### Setting the lattice parameter c of YAlO3 (R-3) by varying the pressure

We search for the pressure at which the lattice parameter c of YAlO3 (R-3) equals 14.27 Å within 0.01 Å, using PBEsol in GPAW 26.7.0. Runs can only be done at 0, 2, 4 and 8 GPa. Nothing in between is available.

The first run, at 2 GPa, gives 14.23 Å. We know that pressure usually shortens the lattice parameters. With the value so far too low, the next setting to try is 0 GPa. It gives 14.29 Å. No available setting meets the tolerance. The neighbours 0 GPa and 2 GPa bracket 14.27 Å, and of these 0 GPa comes closest at 14.29 Å. Linear interpolation puts the target near 0.7 GPa.